Among 10 crystals of space group R-3, we look for one with a volume per atom of 11.928 Å³ within 0.200 Å³, calculating candidates one at a time with PET-OMat-S in UPET.

Known values of mean atomic mass for the candidates are given below.

\begin{tabular}{lr}
\hline
candidate & mean atomic mass (u) \\
\hline
MgMnO3 & 25.4 \\
La2MgSiO6 & 42.6 \\
ZnGeO3 & 37.2 \\
GaInO3 & 46.5 \\
Ba2Zr2Ti3O12 & 41.7 \\
Ag2WSnO6 & 61.4 \\
Al10CoW & 42.7 \\
TaAl10Co & 42.5 \\
ZnSiO3 & 28.3 \\
AgMo6S8 & 62.7 \\
\hline
\end{tabular}

Since earlier results for crystals of space group R-3 show that a higher mean atomic mass mostly goes with a larger volume per atom, the choice follows this trend.

For the first candidate, MgMnO3, the volume per atom is 10.083 Å³. A higher mean atomic mass should raise the result, so ZnGeO3 (37.2 u) is calculated next, giving 10.340 Å³. The value falls short of the target, so Al10CoW, with a higher mean atomic mass of 42.7 u, comes next and gives 15.136 Å³. A straight line through the last two results puts the target at a mean atomic mass of about 39.0 u. Of those left, Ba2Zr2Ti3O12 (41.7 u) comes nearest and gives 13.229 Å³. The search stopped without a match. A mean atomic mass between 37.2 u and 41.7 u would be expected from the results and the guiding rule, but no candidate left to try falls in that range. The value closest to it was 13.229 Å³, obtained for Ba2Zr2Ti3O12.